## Search among crystals of four elements for a prescribed formation energy

SevenNet-0 calculations in SevenNet are used to identify, among 12 crystals of four elements, a crystal whose formation energy equals -0.968 eV/atom within 0.100 eV/atom. One candidate is calculated at a time. Below, the candidates are given with the mean nearest-neighbour distance known from earlier calculations.

```
candidate           mean nearest-neighbour distance (Å)
ZrAlMo4N6 (P-3m1)                                 2.160
Hf6TaNbC8 (C2/m)                                  2.290
In2NiAgPd (P3m1)                                  2.667
Ba3CaNb2O9 (P-3m1)                                2.206
Sc2TaNbO8 (P2)                                    1.970
GaIn4As4P (Imm2)                                  2.599
Al4Ni2PtRu (R-3m)                                 2.533
Ba2LaTaO6 (C2/m)                                  2.204
YAlInN3 (Cm)                                      2.038
TaAlCoNi (P4mm)                                   2.498
TaMnAlRu (F-43m)                                  2.643
Zr2HfGeO8 (P-4m2)                                 2.034
```

Earlier results for crystals of four elements show that a larger mean nearest-neighbour distance mostly goes with a higher formation energy, and this trend is used to guide the choice of candidates.

In2NiAgPd is calculated first and gives -0.232 eV/atom.

Since this result is too high, a crystal with a smaller mean nearest-neighbour distance is selected next: TaAlCoNi, with 2.498 Å, which gives -0.465 eV/atom.

Linear estimation based on the last two results indicates a mean nearest-neighbour distance of roughly 2.133 Å. The candidate nearest to this, ZrAlMo4N6 at 2.160 Å, results in -0.651 eV/atom.

A smaller mean nearest-neighbour distance is sought next because the value is too high, and YAlInN3, with a mean nearest-neighbour distance of 2.038 Å, gives -0.910 eV/atom.

This crystal is therefore the one sought, and the search was ended after four runs.